### Results of the density search over crystals of two elements

To find which of 9 crystals of two elements reaches a density of 3.260 g/cm³ (within 0.300 g/cm³), I calculated candidates one after the other using PBE in VASP.

For guidance I had the mean atomic mass of all candidates already, as in this table.

```
candidate   structure  mean atomic mass (u)
Be7Te             P-3                    24
Sn2C            P-3m1                    83
Ta3N           P4/mmm                   139
Mn3Cu      Cu3Au type                    57
BiTe3           P-3m1                   148
RhPb3      Cu3Au type                   181
AgPd          WC type                   107
MgSe        rock salt                    52
CaSb           P6/mmm                    81
```

The guide here was a trend from earlier results for crystals of two elements, in which a higher mean atomic mass mostly comes with a higher density.

Sn2C came first and gave 6.619 g/cm³. The value was above the target. Going to a lower mean atomic mass meant MgSe, at 52 u, which gave 4.115 g/cm³. Too high, so I picked Be7Te, whose mean atomic mass of 24 u is lower. Its result was 3.400 g/cm³. That puts it within the tolerance, so I stopped the search with this crystal.